The target is an electron affinity of 5.0 eV for MgCdF4 (Cmmm). A deviation of up to 0.1 eV is acceptable. We change the thickness of a film with (100) faces and calculate with LDA in SIESTA 5.4.2. All structures had been relaxed in advance. That relaxation used PBEsol, a different method. Only the following settings can be chosen for a run: 3.5, 7, 10.4 and 13.9 Å.

Let us start with 13.9 Å. The result is 5.5 eV. The first run sat at one end of the range of settings, and its result came out too high. That leaves settings on one side only. The next run, at 7 Å, gives 5.0 eV. The result is close enough to the target of 5.0 eV. We can stop the search now.